## Finding the share of Al replaced by Sc at which GaAl3N4 (Pm) reaches a target density

At which share of Al replaced by Sc does the density of GaAl3N4 (Pm) come to 3.934 g/cm³, within 0.002 g/cm³? This is determined with PET-OMat-S in UPET 0.3.1. Runs exist for 0, 33.3, 66.7 and 100 % and for no other setting.

A first run at 100 % gives 4.124 g/cm³. With the first run at an end of the range and its value too high, the remaining candidates all lie on one side. 33.3 % comes next and yields 3.940 g/cm³. The last step went the right way but not far enough, so the next run is at 0 %, further on. It gives 3.934 g/cm³. This meets the target within tolerance, which ends the search.